### Mg5Ge (R32): surface energy controlled by thickness of a film with (10-10) faces

For Mg5Ge (R32), the thickness of a film with (10-10) faces is sought at which the surface energy equals 0.69 J/m² within 0.01 J/m². All runs use PBE in VASP. Runs exist for 4.7, 6.3, 7.8 and 9.4 Å only.

The search begins at 7.8 Å, with a result of 0.55 J/m². This is too low. A single run does not show which way to go, so a second run is made at 6.3 Å. It gives 0.64 J/m². A further step in the same direction, to 4.7 Å, returns 0.69 J/m². The search is complete after three runs, since the result lies within the tolerance.